This section looks for the pressure that gives Mg2Cd2TeS3 (Pmmm) a lattice parameter a of 3.8193 Å, within 0.0050 Å. All runs use PBEsol in VASP 6.6.1. Calculations are available only at 0, 2, 4 and 8 GPa.

The starting point is 0 GPa. There the value is 3.8535 Å. A result that is too high calls for a change of setting. The change is chosen because pressure usually shortens the lattice parameters. 4 GPa is taken next. It yields 3.7939 Å. The last two runs define a straight line. It meets the target at about 2.3 GPa. The next run is at 2 GPa, the nearest available setting, and gives 3.8226 Å. This is within the tolerance. The search ends here.